Choosing the share of O replaced by F at which NaCuO2 (C2/m) attains a required distance to the site's neighbours

At which share of O replaced by F does the distance to the site's neighbours of NaCuO2 (C2/m) reach 2.0401 Å, to within 0.0040 Å? Calculations with PBE in VASP 6.6.1 are used to find out. Calculations can be run only at the following settings: 0, 8.33, 16.67 and 25 %.

A first calculation at 25 % yields 2.0479 Å. With the first setting already at the limit of the range and its result too high, every remaining candidate lies on one side. Next in line is 8.33 %, with a result of 2.0280 Å.

Drawing a straight line through the last two results, we expect the target at about 18.5 %. The nearest setting we can use is 16.67 %. It gives 2.0376 Å. Since this is close enough to 2.0401 Å, the search ends at this point.